For RhRu (P2/m), the biaxial strain in the (010) plane was sought at which the density equalled 12.117 g/cm³ to within 0.020 g/cm³. All runs used PBE in SIESTA. Runs were restricted to 0, +0.75, +1.5 and +2.25 %.

Run one was done at +0.75 % and gave 11.998 g/cm³.

Because stretching a crystal usually lowers its density, and because the value so far was too low, the search continued with 0 %. This run gave 12.118 g/cm³. The search ended at 0 %, where 12.118 g/cm³ met the target. It required two runs in all.